Screening crystals of space group C2 that contain phosphorus for a target bulk modulus

Task: find which of 11 crystals of space group C2 that contain phosphorus has a bulk modulus of 54.7 GPa, within 6.0 GPa. Bulk modulus is calculated one candidate at a time with PET-OMAD-S in UPET.

For each candidate, the formation energy is available from earlier calculations. The values are as follows.

| candidate | formation energy (eV/atom) |
|---|---|
| Zn2Sn2SbP3 | -0.12 |
| Ta4AsP3 | -0.91 |
| Nb4AsP3 | -1.00 |
| Ta4As3P | -0.70 |
| AlIn4SbAs2P2 | -0.21 |
| Cd2As3P | -0.05 |
| TaNbP2 | -1.07 |
| Al2Ga4As3P2N | -0.39 |
| Cd2Sn2As3P | -0.09 |
| Al3Ga6In2SbP12 | -0.30 |
| Ta3NbP4 | -1.05 |

The choice is guided by earlier results for crystals of space group C2 that contain phosphorus: where the formation energy is higher, the bulk modulus is mostly lower. First run: Nb4AsP3, giving 173.1 GPa. The result is above target. Next is Al3Ga6In2SbP12, with a higher formation energy of -0.30 eV/atom, giving 71.5 GPa. Linear estimate: formation energy near -0.18 eV/atom. The nearest remaining candidate, AlIn4SbAs2P2 at -0.21 eV/atom, gives 57.5 GPa. This is close enough to 54.7 GPa. The crystal sought has been found after three runs.